# The formation energy of crystals that contain yttrium and the search for a target value

Which of 11 crystals that contain yttrium has a formation energy of -1.4000 eV/atom, within 0.1000 eV/atom? This is found by calculations with r2SCAN in VASP 6.6.1, one candidate at a time. For each candidate, mean nearest-neighbour distance has already been calculated. The results are given in the table.

| candidate | structure | mean nearest-neighbour distance (Å) |
|---|---|---|
| YInN2 | P4/mmm | 2.40 |
| YPd3Ge | P4mm | 2.52 |
| YScAlN3 | C2/m | 2.10 |
| La3YTa2Nb2O16 | C2 | 1.97 |
| YAlO3 | P6_3/mmc | 1.93 |
| YCdAu2 | Heusler | 3.00 |
| Y2Sc3InN6 | C2/m | 2.30 |
| YAl4Ga3N8 | Cm | 1.92 |
| Y5InN6 | P2/m | 2.41 |
| YScInN3 | Cm | 2.29 |
| YAgSe2 | P3m1 | 2.68 |

Earlier results are available for crystals that contain yttrium. They show that those with a larger mean nearest-neighbour distance mostly have a higher formation energy, and the candidates are chosen accordingly.

A first calculation is made for YCdAu2. It gives -0.7333 eV/atom. The value is too high. The next candidate, YAgSe2, has a smaller mean nearest-neighbour distance (2.68 Å). For it, -1.4260 eV/atom is obtained. This crystal meets the requirement. The search is finished after two runs.